### The mean nearest-neighbour distance of crystals that contain silver: selecting a candidate with a desired value

To find a crystal with a mean nearest-neighbour distance of 2.670 Å, within 0.020 Å, among 11 crystals that contain silver, the candidates are calculated successively with PBEsol in GPAW. Known values of the mean atomic mass for all candidates are collected in the table below.

| candidate | mean atomic mass (u) |
|---|---|
| TaAlCuAg (P4mm) | 94.84 |
| GaAgAu2 (F-43m) | 142.88 |
| Ag3Sb (P-3m1) | 111.34 |
| CuAgCl2 (P4/mmm) | 60.58 |
| NiCu2Ag3Sn2 (R3m) | 93.35 |
| In2Ag7Au5Sn2 (I-42m) | 137.94 |
| Co2AgRh (P3m1) | 82.16 |
| AgMo (Pmma) | 101.91 |
| KNa4AgSb2 (R-3m) | 60.31 |
| AgAsO3 (R3m) | 46.16 |
| CuAgSn2 (Pmma) | 102.21 |

Among crystals that contain silver, a higher mean atomic mass has in earlier results mostly gone together with a larger mean nearest-neighbour distance. The search draws on this tendency. The first calculation, for TaAlCuAg, gives a mean nearest-neighbour distance of 2.638 Å. This result is too low, so a crystal with a higher mean atomic mass is taken next: CuAgSn2, with a mean atomic mass of 102.21 u. It gives 2.663 Å. This identifies the crystal sought, and the search concludes after two runs.